Search for a given electron affinity in films with (111) faces

Target: an electron affinity of 3.83 eV, within 0.10 eV, among 12 films with (111) faces. Candidates are computed in turn with HSE06 in VASP 6.6.1. The geometries used here were relaxed with PBE beforehand.

Earlier calculations give the band gap of each candidate:

```
candidate,crystal structure,film,band gap (eV)
Sr3H4Br2(111),–,"10 Å, Br at the surface",3.0
MgTe2(111),Pa-3,12.3 Å,1.4
Sr3H4Cl2(111),–,"10 Å, Cl at the surface",3.1
SrH2(111),–,"10 Å, H at the surface",2.6
PbF2(111),fluorite,13.8 Å,5.7
Cu2O(111),Pn-3m,7.4 Å,1.9
Ge(111),diamond,"16.6 Å, H-capped",0.8
Ag2O(111),Pn-3m,5.6 Å,1.6
Si(111),diamond,"9.5 Å, H-capped",1.8
Sr3H2F4(111),–,"10 Å, H at the surface",5.4
BaF2(111),fluorite,10.9 Å,7.8
SrF2(111),–,"10 Å, F at the surface",8.1
```

Since a larger band gap has mostly meant a smaller electron affinity for films with (111) faces in earlier results, the next candidate is picked by its band gap.

The search starts with Ag2O(111), which gives 4.49 eV. This is too high. The next candidate should have a larger band gap. SrH2(111), at 2.6 eV, gives 2.17 eV. Linear estimate: a band gap of about 1.9 eV. Nearest remaining candidate Cu2O(111) (1.9 eV), result 3.91 eV. That matches the target of 3.83 eV, so this is the crystal sought, found after three runs.